Which of the crystals that contain vanadium has the required density of states near the Fermi level

Among 12 crystals that contain vanadium, we seek one whose density of states near the Fermi level is 1.6 states/eV per atom, to within 0.1 states/eV per atom. Each candidate is calculated in turn with PBE, using ABINIT 10.8.3. Earlier work has established the volume per atom of all candidates. The values are as follows.

| candidate | structure | volume per atom (Å³) |
|---|---|---|
| VMn | CsCl type | 11.852 |
| Hf2VCN2 | P3m1 | 11.024 |
| TaVMo2C4 | R3m | 10.310 |
| VCr | CsCl type | 12.420 |
| NbVC2 | P-6m2 | 12.043 |
| VPt2 | Immm | 14.750 |
| ZrV2 | cubic Laves | 16.592 |
| VB2 | P6/mmm | 7.837 |
| V2W3N5 | P-6m2 | 9.698 |
| TaV | R-3m | 16.563 |
| HfVO4 | I-4m2 | 12.580 |
| TaV | P2_1/m | 16.017 |

The choice is guided by a tendency seen in earlier results for crystals that contain vanadium: a larger volume per atom mostly goes with a higher density of states near the Fermi level.

The first calculation, for HfVO4, yields a density of states near the Fermi level of 0.6 states/eV per atom.

As the result is too low, we proceed to TaV (R-3m), whose volume per atom of 16.563 Å³ is larger. The calculation gives 1.8 states/eV per atom.

Joining the last two results by a straight line, we expect the target at a volume per atom of roughly 15.899 Å³. Among the candidates left, TaV (P2_1/m) (16.017 Å³) is nearest, and its result is 1.6 states/eV per atom.

The result matches the target of 1.6 states/eV per atom within the tolerance, so this is the crystal we were looking for.